The aim is to set the biaxial strain in the (0001) plane so that LiNbS3 (R3c) reaches a density of 3.562 g/cm³, to within 0.010 g/cm³. Calculations with r2SCAN+D3(BJ)-ATM in the unnamed plane-wave code are used for this. Runs are only possible at -4.5, -3, -1.5 and 0 %.

We start at −4.5 %. The result is 3.597 g/cm³. The result so far is too high. Physics gives a guide here: stretching a crystal usually lowers its density. Following it, we choose −1.5 % and obtain 3.466 g/cm³. On a straight line through the last two results, the target lies at about −3.7 %. At −3 %, the nearest available setting, we get 3.531 g/cm³. Here no setting is good enough. The target, 3.562 g/cm³, lies between the results for −4.5 % and −3 %, which are neighbours. Both are outside the tolerance. Of the two, −3 % comes closest with 3.531 g/cm³. Interpolating linearly, the target would be reached at about −3.7 %.

For reference, the runs are set out below in the order in which they were done.

```
strain (%)  density (g/cm³)
−4.5                  3.597
−1.5                  3.466
−3                    3.531
```